**Search over pressure for a target mean nearest-neighbour distance of Pd4SiGe (P-6m2)**

The question addressed was at what pressure the mean nearest-neighbour distance of Pd4SiGe (P-6m2) would be 2.5436 Å, with a tolerance of 0.0010 Å. It was answered by a series of PBE calculations in GPAW. No settings other than 0, 1.5, 3, 4.5 and 6 GPa could be used for the runs.

At 1.5 GPa, the initial calculation yielded 2.5655 Å. The current value was too high, and because pressure usually brings the atoms closer together, the search turned to the side this implied. At 3 GPa the result was 2.5580 Å. A linear estimate from the last two runs placed the target near 5.9 GPa. The run was made at the closest available setting, 6 GPa, and gave 2.5441 Å. This value satisfied the tolerance set for the target, and the search finished after three runs in total.

The following table records every run in the sequence in which it was carried out.

```
pressure (GPa)  mean nearest-neighbour distance (Å)
1.5                                          2.5655
3                                            2.5580
6                                            2.5441
```